We search 13 crystals that contain chlorine for one with a minimum direct gap of 5.34 eV to within 0.10 eV, running PBE+D3(BJ) calculations in CP2K one candidate at a time.

Here is the formation energy of each candidate, as found in earlier calculations.

| candidate | formation energy (eV/atom) |
|---|---|
| CaMg2Cl6 (C2/m) | -2.1332 |
| CaHgCl4 (P-4m2) | -1.5894 |
| CdGeCl6 (R3) | -1.0187 |
| BaCl2 (fluorite) | -2.7900 |
| Mg2ZnCl6 (C2/m) | -1.7122 |
| KNaCl2 (R-3m) | -2.0606 |
| BaSnNCl (R3m) | -0.8991 |
| LiAlBr2Cl2 (Cm) | -1.6204 |
| Na2ClF (P4/mmm) | -2.2590 |
| BaCl2 (P-62m) | -2.7941 |
| RbCl (rock salt) | -2.1432 |
| AuBiCl4 (Cmmm) | -0.6658 |
| AlAgBr2Cl2 (Cm) | -1.1263 |

We let earlier results for crystals that contain chlorine guide the choice. In those, the ones with a higher formation energy mostly have a smaller minimum direct gap.

For RbCl, the first candidate, we obtain 4.89 eV. That is too low, so the next candidate should have a lower formation energy: Na2ClF, with -2.2590 eV/atom. It gives 5.23 eV. Since the result is below the target, we pick a crystal with a lower formation energy, namely BaCl2 (fluorite) (-2.7900 eV/atom). It gives 5.59 eV. This search ends without a hit. The guiding rule, together with the three runs made, suggests a formation energy somewhere from -2.7900 eV/atom to -2.2590 eV/atom, yet every candidate left to try sits outside that range. The nearest value came from Na2ClF, at 5.23 eV.